Which of 11 crystals of space group I4/mmm has a mean nearest-neighbour distance of 2.7541 Å, within 0.0200 Å? To find out, the mean nearest-neighbour distance is calculated for one candidate at a time with MACE-MPA-0 in MACE 0.3.16. We already have the mean atomic mass for all candidates, and it is listed below.

| candidate | mean atomic mass (u) |
|---|---|
| TaNiSi2 | 74 |
| TlNi2S2 | 77 |
| CaPd2Ge2 | 80 |
| NbMo4 | 95 |
| TiTaMo10 | 99 |
| CuPt8 | 180 |
| WGe2 | 110 |
| Ta2Al3 | 89 |
| V4Zn5 | 59 |
| Hf2TiO6 | 56 |
| V2WC3 | 54 |

Since earlier results for crystals of space group I4/mmm show that a higher mean atomic mass mostly goes with a larger mean nearest-neighbour distance, the mean atomic mass of each candidate serves as a guide in choosing which one to try. The search begins with TlNi2S2, which yields 2.4647 Å. Being below the target, the result points toward a higher mean atomic mass, so we calculate WGe2 (110 u) and find 2.7012 Å. That result is too low, so a crystal with a higher mean atomic mass comes next: CuPt8, whose mean atomic mass is 180 u. It gives 2.7406 Å. This crystal is therefore the one the search was looking for.